For GeSb4Te7 (P-3m1), what biaxial strain in the (0001) plane gives a strain normal to the plane of -1.4 % within 0.3 %? Calculations with rVV10, done in the unnamed code, will tell us. Keep in mind that the search is limited to the settings -2.4, -1.2, +1.2 and +2.4 %, because runs can only be carried out at these.

A first run at +2.4 % returns -2.5 %. The result so far is too low. Since a crystal that is stretched in a plane usually gets thinner across it, the next setting should lie on the side that corrects this, so we ran -1.2 %, which gave 1.3 %. A straight line through the last two runs reaches the target at about +1.4 %. The nearest available setting is +1.2 %, which gives -1.3 %. This meets the target within the tolerance, and the search stops here. All together, three runs were made.